**Setting the share of In replaced by Al to obtain a target Debye temperature for InN (zinc blende)**

In this exercise we ask at which share of In replaced by Al the Debye temperature of InN (zinc blende) reaches 536 K, within 20 K. We answer the question with PBEsol calculations in GPAW. For this task, the runs have been set up at 25, 50, 75 and 100 % and at no other settings.

As a starting point we take 25 %, and the result is 442 K. Run one took an extreme setting and fell short. Settings on one side are all that is left. Trying 50 % gives 536 K. This result is within the tolerance, which completes the search.